**Which strain along [0001] under uniaxial stress gives ReB2 (P6_3/mmc) the volume per atom we want?**

The task is to find the strain along [0001] under uniaxial stress at which ReB2 (P6_3/mmc) has a volume per atom of 9.102 Å³, within 0.006 Å³. I use PBE in GPAW for the calculations. I can only run the calculations at -1, -0.5, 0, +0.5 and +1 %, so the answer must be picked from these settings.

I begin with 0 %, which yields 9.163 Å³. The value so far is too high. Since stretching a crystal usually gives it more volume, I know which side to search on, and I try -0.5 % next. It gives 9.131 Å³. The linear estimate from the last two runs is about -0.95 %. I use -1 %, the nearest available setting, which gives 9.099 Å³. That is within the tolerance, which ends the search.